Crystals that contain lutetium: selection of a candidate by formation energy

The task is to identify which of 11 crystals that contain lutetium has a formation energy of -3.4425 eV/atom, within 0.1000 eV/atom. The formation energy is calculated with PBEsol in VASP, one candidate at a time.

The mean nearest-neighbour distance of each candidate is known from earlier calculations and is listed below.

| candidate | structure | mean nearest-neighbour distance (Å) |
|---|---|---|
| Li2LuYF8 | I-4 | 1.946 |
| LuMg | WC type | 3.280 |
| LuCl3 | P6_3/m | 2.640 |
| LuCrO3 | Pnma | 2.004 |
| LuYO3 | Pnma | 2.185 |
| Lu2MgS4 | I-42d | 2.582 |
| LaLu3O6 | P3m1 | 2.261 |
| Ce2LuYO6 | P3m1 | 2.271 |
| LuN2 | fluorite | 2.296 |
| LuTl3 | Cu3Au type | 3.284 |
| LiLu4InS8 | F-43m | 2.511 |

Earlier results for crystals that contain lutetium show that those with a larger mean nearest-neighbour distance mostly have a higher formation energy. This guides the choice of candidates.

LuYO3 is calculated first. Its formation energy is -3.5917 eV/atom. Since the result is too low, the search moves to a larger mean nearest-neighbour distance. The candidate LaLu3O6, whose mean nearest-neighbour distance is 2.261 Å, gives -3.5171 eV/atom. The search among the crystals is therefore complete, with this crystal meeting the target of -3.4425 eV/atom.